For RbKAu2 (Heusler), I look for the pressure at which the volume per atom comes to 29.9 Å³, within 0.2 Å³, using optB88-vdW in SIESTA. Keep in mind that the setup allows 0, 1, 2, 3 and 4 GPa and nothing else.

Starting at 0 GPa, I get a value of 30.6 Å³. So far the value comes out too high. I choose 2 GPa next because pressure lowers the volume per atom, and it gives 28.7 Å³. From the last two runs, a linear estimate gives about 0.7 GPa. The nearest available setting is 1 GPa, and there I get 29.4 Å³. Although 29.9 Å³ falls between the results for the neighbouring settings 0 GPa and 1 GPa, neither of them comes within the tolerance, so the search ends without a match. Of the two, 1 GPa comes closest with 29.4 Å³, and interpolating linearly between them puts the target near 0.6 GPa.